We seek the biaxial strain in the (001) plane that brings the density of TiO2 (I4_1/amd) to 3.954 g/cm³. The tolerance is 0.005 g/cm³. Calculations use PET-OMAD-S in UPET. Calculations are available only at -2.4, -1.2, 0, +1.2 and +2.4 %.

The first run, at 0 %, gives 3.914 g/cm³.

So far the value is too low. The next setting is -2.4 %, chosen because stretching a crystal usually lowers its density. It gives 3.952 g/cm³.

The target is reached within the tolerance. In total, two runs were made.